For MgSnO2 (P4mm), we search for the pressure that yields a minimum direct gap of 1.498 eV, allowing a deviation of 0.020 eV. Each trial is a calculation with LDA in Quantum ESPRESSO. It should be kept in mind that the geometries come from a prior relaxation with PBE+D3(BJ). In answering it, we can draw only on calculations at 0, 2, 4 and 6 GPa, the settings at which runs are possible.

The search opens with a run at 0 GPa, and the result is 1.885 eV.
With the first setting at the end of the range giving a value that is too high, there is only one direction left in which to look. The search therefore continues with 2 GPa, which yields 1.709 eV.
Drawing a straight line through the two latest results, we expect the target near 4.4 GPa. We therefore run at 4 GPa, the closest setting available, and obtain 1.593 eV.
A linear estimate from the last two runs places the target at roughly 5.6 GPa, so the next run is at the nearest available setting, 6 GPa. It gives 1.485 eV.
With this result inside the tolerance, the search stops, having taken four runs in total.